For Nb2N (P-31m), the question was which share of N replaced by C would bring the formation energy to -0.5702 eV/atom, within 0.0300 eV/atom. Runs with PBEsol in VASP were made to settle it. The available settings were 0, 33.3, 66.7 and 100 %, and no calculations were made between or beyond them.

Starting at 33.3 %, we found -0.9490 eV/atom. The value was too low. Since one run could not tell us the direction, we tried 0 % next and obtained -1.1065 eV/atom. The last step went the wrong way, so the next run was made on the other side, at 66.7 %. It gave -0.7590 eV/atom. The direction was right, though the step was too small. A run at 100 %, further along, gave -0.5664 eV/atom. This was within the tolerance of the target, and the search ended after four runs. Interpolating between the runs, exactly -0.5702 eV/atom would have been reached at about 99.3 %.